### In search of the right biaxial strain in its plane: the band gap of NbSeI2 (single layer)

At which biaxial strain in its plane does the band gap of NbSeI2 (single layer) reach 0.644 eV, within 0.020 eV? Calculations with PBEsol in Quantum ESPRESSO 7.5 are used to answer this question. Within this study, a crystal can be computed at -2.4, -1.2, 0, +1.2 and +2.4 % only.

Starting at −2.4 % gives a value of 0.344 eV. The search began at the very edge of the available settings, and that first result fell short. The next step was therefore −1.2 %, and it produced 0.542 eV. Direction correct, distance too short: the next run goes on to +1.2 % and gives 0.690 eV. A linear estimate from the two most recent results points to roughly +0.5 %. The closest setting that can be used is 0 %, and it yields 0.632 eV. With this result inside the tolerance, the search is complete after four runs.